Determination of the pressure that sets the mean nearest-neighbour distance of HfSnO4 (P-4m2)

This search looks for the pressure that gives HfSnO4 (P-4m2) a mean nearest-neighbour distance of 2.025 Å, allowing 0.001 Å. All runs are done in SIESTA 5.4.2 with PBEsol. The available settings are restricted to 0, 5, 10, 15 and 20 GPa.

At 0 GPa, the first calculation yields 2.050 Å. So far the result is too high. It is known that pressure usually brings the atoms closer together. The next setting is therefore 10 GPa, and it yields 2.037 Å. The last two runs define a straight line that meets the target at about 19.2 GPa. At 20 GPa, the nearest setting available, the result is 2.025 Å. The result matches 2.025 Å within the tolerance. The search ends here.